Using PBEsol in the unnamed code, we look for the pressure at which the density of Ta2C (CdI2 type) equals 15.677 g/cm³ to within 0.020 g/cm³. Keep in mind that calculations are available only at 0, 3, 6 and 9 GPa, so the answer has to be one of these settings.

We start at 0 GPa and obtain 15.206 g/cm³. So far the result is too low. Recall that pressure raises the density. Following that, we try 3 GPa next and obtain 15.370 g/cm³. The linear estimate through the last two runs is about 8.6 GPa. At 9 GPa, the nearest setting available, the result is 15.683 g/cm³. The answer is 9 GPa: the result there, 15.683 g/cm³, meets the target. In total, three runs were needed.